At which biaxial strain in the (010) plane does the mean nearest-neighbour distance of AlGa4In3As8 (Pm) come to 2.486 Å, within 0.002 Å? Calculations with OFR2 in VASP 6.6.1 answer this. Runs can only be set up at the following settings: -1, 0, +1 and +2 %.

The first run, at 0 %, gives 2.475 Å.

So far the result is too low, and it is known that stretching a crystal usually moves its atoms apart. The search therefore continues with +2 % and obtains 2.499 Å.

From a linear estimate based on the last two runs, the target lies near +0.9 %. The closest setting we can use is +1 %, giving 2.487 Å.

The target of 2.486 Å is now met within the tolerance, and the search is complete.